### Selecting from films with (110) faces by maximum atomic spin moment

Which of 14 films with (110) faces reaches a maximum atomic spin moment of 0.525 μB, within 0.100 μB? We answer this with PBEsol in VASP, calculating one candidate at a time. A prior relaxation with PBE provides the crystal structures for these calculations. Earlier calculations supply these values of the density of states near the Fermi level for the candidates:

```
candidate       crystal structure                     film  DOS within 0.2 eV of the Fermi level (states/eV per atom)
CoNiPt2(110)                 Pmmm                    8.7 Å                                                       1.27
FeCo2Ge(110)              Heusler                    8.1 Å                                                       0.57
MnNiSb(110)          half-Heusler                   10.4 Å                                                       0.37
MnAlNiSi(110)               F-43m                    8.0 Å                                                       0.42
CoSi(110)               CsCl type                   13.8 Å                                                       0.66
MnAlNiPd(110)                P4mm                    8.3 Å                                                       0.47
Fe3Ni2(110)                I4/mmm                    7.1 Å                                                       1.07
ZrCrRu2(110)               P4/mmm                    8.9 Å                                                       1.31
Al2Fe3Ru3(110)                  –   8 Å, Ru at the surface                                                       1.07
MnNiAs(110)          half-Heusler                   10.0 Å                                                       0.39
Al2CoRh(110)               P4/mmm                    8.3 Å                                                       0.57
TiNb(110)                       –   9 Å, Ti at the surface                                                       1.81
Nb3Fe2(110)                     –  12 Å, Fe at the surface                                                       1.46
Fe2CoAg(110)                 Pmmm                    8.6 Å                                                       1.07
```

The search draws on a trend from earlier results: films with (110) faces with a higher density of states near the Fermi level mostly have a smaller maximum atomic spin moment. Fe3Ni2(110) comes first and gives a maximum atomic spin moment of 2.951 μB. To bring the value down, the next candidate is TiNb(110), with a higher density of states near the Fermi level of 1.81 states/eV per atom. It gives 0.512 μB. That matches the target of 0.525 μB within the tolerance, and the search ends after two runs.